### Biaxial strain in the (100) plane required for a given volume per atom in MgZnO2 (Pmma)

At what biaxial strain in the (100) plane does the volume per atom of MgZnO2 (Pmma) come to 11.420 Å³, within 0.020 Å³? Calculations with MACE-MPA-0+D3(BJ) in MACE answer this. The computed data cover only the settings -2, -1, 0, +1 and +2 %.

A first calculation at 0 % yields 11.297 Å³. The result is too low, and because stretching a crystal usually gives it more volume, the correction points toward +1 %. The run there gives 11.421 Å³.

The result matches the target of 11.420 Å³ within the tolerance, so the search ends after two runs. The exact target of 11.420 Å³ corresponds, by interpolation, to about +0.99 %.